Effect of strain along [001] under uniaxial stress on the volume per atom of ScAlO3 (Pnma)

At which strain along [001] under uniaxial stress does the volume per atom of ScAlO3 (Pnma) reach 9.60 Å³, within 0.01 Å³? Calculations with MACE-MPA-0 in MACE answer this question. Calculations can only be run at -3, -1.5, 0, +1.5 and +3 %.

A first run at 0 % results in 9.54 Å³. Because stretching a crystal usually gives it more volume, a value that is too low calls for a move toward +3 %. The run there gives 9.68 Å³.

A straight line through the last two runs reaches the target at about +1.3 %. The nearest available setting is +1.5 %, which gives 9.61 Å³. With this, the search is complete after three runs.

Below, the runs appear in the sequence in which they were carried out.

```json
[
  {"strain (%)": 0, "volume per atom (Å³)": 9.54},
  {"strain (%)": 3, "volume per atom (Å³)": 9.68},
  {"strain (%)": 1.5, "volume per atom (Å³)": 9.61}
]
```